**Search for an elastic constant C11 target among crystals that contain cadmium**

Among 13 crystals that contain cadmium, a crystal is sought whose elastic constant C11 is 39 GPa ± 3 GPa. Candidates are calculated one by one with PBEsol in SIESTA. Values of volume per atom for the candidates, from earlier calculations:

\begin{tabular}{lrr}
\hline
candidate & structure & volume per atom (Å³) \\
\hline
Cd2SeS & P4/mmm & 21.1 \\
CdPbTe2 & P3m1 & 40.1 \\
Cd4SeS3 & P3m1 & 25.8 \\
ZnCdO2 & P-4m2 & 13.8 \\
CsCdF3 & cubic perovskite & 17.7 \\
HgCdTe2 & P3m1 & 34.6 \\
CdTe & P6\_422 & 30.9 \\
Mg2CdCu & Heusler & 17.6 \\
CdSnAs2 & I-42d & 28.5 \\
Cd2TeS & P4/mmm & 23.7 \\
CdAg2Au & Heusler & 17.5 \\
MgCdTe2 & P3m1 & 34.2 \\
Zn2CdHgSe4 & P3m1 & 25.8 \\
\hline
\end{tabular}

Among crystals that contain cadmium, a larger volume per atom has in earlier results mostly gone with a lower elastic constant C11. The choice of candidates follows this rule.

Run 1: Cd4SeS3, 84 GPa.

The value is above the target, which calls for a larger volume per atom. HgCdTe2, at 34.6 Å³, gives 65 GPa.

Too high. Next: CdPbTe2, with a larger volume per atom (40.1 Å³). Result: 38 GPa.

This crystal is the one sought, and the search ends after three runs.